At which share of Se replaced by S does the band gap of CdPb3Te2Se2 (R-3m) come to 0.97 eV, within 0.01 eV? Calculations with HSE06@PBE, run in GPAW 26.7.0, are used to find out. Before these calculations, the structures had been relaxed using r2SCAN. Calculations are available only at 0, 33.3, 50, 83.3 and 100 %.

The initial calculation, at 100 %, returns 1.01 eV.
With the first result too high at an end of the range, only one side of the settings was left to try. Setting 83.3 % came next and yielded 0.97 eV.
This meets the target within the tolerance, so the search is complete after two runs.